## Searching crystals with the rutile structure for one with a wanted density

To find, among 12 crystals with the rutile structure, the one with a density of 11.4 g/cm³, within 0.3 g/cm³, I calculated the candidates one by one using r2SCAN in VASP. The table below lists the mean atomic mass of each candidate, which was already known.

| candidate | mean atomic mass (u) |
|---|---|
| HfO2 | 70.16 |
| Ru2N | 72.05 |
| OsO2 | 74.08 |
| BiO2 | 80.33 |
| BaH2 | 46.45 |
| Li2O | 9.96 |
| TiO2 | 26.62 |
| RuSn2 | 112.83 |
| Ti2N | 36.58 |
| Na2O | 20.66 |
| ZrO2 | 41.07 |
| CdH2 | 38.14 |

Earlier results for crystals with the rutile structure show that those with a higher mean atomic mass mostly have a higher density, and I used this to guide the choice.

My first choice was Ru2N, and its density turned out to be 10.4 g/cm³. To bring the value up, the next candidate needed a higher mean atomic mass, so I took OsO2 (74.08 u), which gave 11.4 g/cm³. This is therefore the crystal the search was meant to find, reached after two runs.